Search among crystals of space group R-3m by cohesive energy

Which of 11 crystals of space group R-3m has a cohesive energy of 5.531 eV/atom, within 0.070 eV/atom, is determined by calculating the cohesive energy for one candidate at a time with r2SCAN in VASP. All structures had previously been relaxed using HSE06.

The table below lists the known mean atomic mass of each candidate.

| candidate | mean atomic mass (u) |
|---|---|
| AlCuS2 | 39 |
| HgCN2 | 60 |
| GaCuO2 | 41 |
| MgGeN2 | 31 |
| GaCuS2 | 49 |
| MgCN2 | 16 |
| AlCuO2 | 31 |
| ZnCN2 | 26 |
| GaAgO2 | 52 |
| AlAgO2 | 42 |
| CdCN2 | 38 |

The choice is guided by earlier results for crystals of space group R-3m, in which a higher mean atomic mass mostly came with a lower cohesive energy. The cohesive energy of GaAgO2, taken first, comes out as 4.241 eV/atom. With the result too low, ZnCN2 is calculated next, as its mean atomic mass of 26 u is lower. The value obtained is 4.749 eV/atom. A lower mean atomic mass is sought because the last value is too low. The candidate MgCN2 (16 u) is taken and gives 5.475 eV/atom. The target of 5.531 eV/atom is met, so this is the crystal that was looked for.